We look for the biaxial strain in the (001) plane at which the volume per atom of Ba2HfTiO6 (P4/mmm) reaches 14.108 Å³ within 0.020 Å³, and answer this with PBE calculations in SIESTA 5.4.2. Calculations are possible at -0.75, 0, +0.75 and +1.5 % and at no intermediate or further settings.

The first run, at 0 %, gives 13.956 Å³. So far the result is too low, and stretching a crystal usually gives it more volume. The search therefore continues with +1.5 % and obtains 14.257 Å³. From a linear estimate through the last two runs, the target lies at about +0.76 %. The closest setting we can use is +0.75 %, which gives 14.105 Å³. The value falls within the tolerance, and the search concludes here.